# Finding the thickness of a film with (001) faces that gives TiO2 (Pnma) a target electron affinity

This search asks at which thickness of a film with (001) faces the electron affinity of TiO2 (Pnma) reaches 4.093 eV, within 0.006 eV. WC calculations in GPAW 26.7.0 answer it. Before these calculations, we relax all crystal structures with r2SCAN. For this question, the data set offers runs at 4.5, 9, 13.6 and 18.1 Å and nowhere else.

A first run at 13.6 Å returns 4.122 eV. Too high, but one run leaves the direction unknown. We therefore run at 9 Å, which yields 4.123 eV. Since the result moves away from the target, the next run goes to 18.1 Å, on the other side. It gives 4.095 eV. That matches the target of 4.093 eV within the tolerance, and the search ends after three runs.